This brief records a search for the biaxial strain in the (001) plane that brings the volume per atom of WSe3 (P4/ncc) to 27.72 Å³, to within 0.01 Å³, using PBE+D3(BJ) as implemented in GPAW. The runs were restricted to -1.5, -1, -0.5 and 0 %, and no other settings can be evaluated.

The first run, at −1.5 %, gives 27.58 Å³.

At this stage the result is too low. It is known that stretching a crystal usually gives it more volume. The search therefore moves to −0.5 %, where the value is 27.72 Å³.

The value is sufficiently close to the target of 27.72 Å³, and the search is complete after two runs.